Calculations with PET-OMAD-S in UPET are used to search 9 crystals that contain zirconium for one whose bulk modulus comes to 251 GPa, allowing a deviation of 5 GPa, with one candidate calculated at a time.

Previous calculations supply the formation energy of all candidates considered here, which are listed in the following table.

\begin{tabular}{lr}
\hline
candidate & formation energy (eV/atom) \\
\hline
ZrHf3Mo8 (R3m) & -0.15 \\
Zr2HfTiN4 (P-6m2) & -1.88 \\
ZrOs (CsCl type) & -0.52 \\
ZrPtSi (half-Heusler) & -1.06 \\
Zr5Al2C3 (R-3m) & -0.77 \\
Zr2GaSb (Amm2) & -0.67 \\
ZrSi5N8 (F-43m) & -1.08 \\
Zr2HfN3 (Immm) & -1.97 \\
ZrNbSiGe (Pmm2) & -0.50 \\
\hline
\end{tabular}

Among crystals that contain zirconium, a higher formation energy has mostly gone together with a lower bulk modulus in earlier results, which provides a guide for the search.

The search begins with ZrNbSiGe, whose bulk modulus comes out as 131 GPa. The result is too low, so a candidate with a lower formation energy is needed, and Zr2HfTiN4, at −1.88 eV/atom, gives 243 GPa. Because the value is below the target, Zr2HfN3 is tried next, since its formation energy of −1.97 eV/atom is lower. It returns 250 GPa. This is accordingly the crystal that the search set out to find.